Crystals that contain niobium: looking for a chosen density of states near the Fermi level

Among 13 crystals that contain niobium I want to find one with a density of states near the Fermi level of 1.2 states/eV per atom, within 0.1 states/eV per atom. The density of states near the Fermi level is computed with TPSS in VASP 6.6.1 for one candidate after another. For the structures I relied on a prior relaxation with r2SCAN, a separate method from the one behind these numbers.

The table below lists the mean atomic mass of each candidate, which is already known.

| candidate | structure | mean atomic mass (u) |
|---|---|---|
| Ta2Nb3As5 | C2/m | 102 |
| Sr2NbSnO6 | P4/mmm | 48 |
| TaNbCN | Pmm2 | 75 |
| Sr2NbBiO6 | P4/mmm | 57 |
| NbPtIrMo5 | Pmm2 | 120 |
| TaNb3AsP3 | Cm | 78 |
| TaNbVC3 | P3m1 | 60 |
| TiNbO4 | I-4m2 | 34 |
| Hf2NbVC4 | Pmmm | 69 |
| Nb3Ge | Pm-3n | 88 |
| Nb3Mo | Cmcm | 94 |
| TaNb3As2P2 | Cm | 84 |
| NbWCN | Pm | 76 |

I rely on a pattern seen earlier for crystals that contain niobium: those with a higher mean atomic mass mostly show a higher density of states near the Fermi level.

To begin, I calculate TaNbVC3 and obtain a density of states near the Fermi level of 0.4 states/eV per atom.

The value falls short, so I look for a higher mean atomic mass and pick Ta2Nb3As5, at 102 u. Its result is 0.6 states/eV per atom.

That is too low, so I turn to a crystal with a higher mean atomic mass: NbPtIrMo5, at 120 u. It gives 1.2 states/eV per atom.

The result lies within the tolerance of the target, which makes this the crystal I wanted.